This entry records a search for the biaxial strain in the (001) plane that brings the bulk modulus of B2PN (P-4m2) to 243.76 GPa, with a tolerance of 1.00 GPa. Each run uses PBEsol in Quantum ESPRESSO. The settings open to calculation are limited to -1.5, -1, -0.5 and 0 %.

The first run, at 0 %, gives 236.56 GPa. With the first result too low at an end of the range, only one side of the settings was left to try. Setting −1 % came next and yielded 249.87 GPa. The last two runs, joined by a straight line, reach the target at approximately −0.54 %. The next run is therefore at −0.5 %, which gives 243.48 GPa. With 243.48 GPa at −0.5 %, the target of 243.76 GPa is reached. In total, three runs were made.

All runs described above are listed below in the order in which they were carried out.

\begin{tabular}{lr}
\hline
strain (\%) & bulk modulus (GPa) \\
\hline
0 & 236.56 \\
-1 & 249.87 \\
-0.5 & 243.48 \\
\hline
\end{tabular}